Among 17 crystals of two elements, one with a volume per atom within 1.00 Å³ of 25.99 Å³ is sought. Calculations with BLYP+D3(BJ) in VASP are run for one candidate at a time.

For each candidate, the table gives the mean atomic mass, which is known beforehand.

```
candidate,structure,mean atomic mass (u)
MgO,zinc blende,20.15
TiSi2,Fddd,34.68
KI,CsCl type,83.00
TiC,rock salt,29.94
HfN,zinc blende,96.25
Si3N4,P-43m,20.04
Rb3Tl,Fm-3m,115.20
HfSi2,Cmcm,78.22
Al2O3,P-6m2,20.39
NiO,rock salt,37.35
KBr,rock salt,59.50
YSb,rock salt,105.33
BAs,zinc blende,42.87
GaN,WC type,41.87
CdCu3,Cu3Au type,75.76
InP,zinc blende,72.90
GaP,zinc blende,50.35
```

Earlier results for crystals of two elements show that those with a higher mean atomic mass mostly have a larger volume per atom. This guides the choice of candidates.

The search begins with GaP, which gives 20.29 Å³. Since the value is below the target, a candidate with a higher mean atomic mass is chosen: InP, at 72.90 u. Its result is 25.81 Å³. Here the search is complete. This is the crystal that matches 25.99 Å³.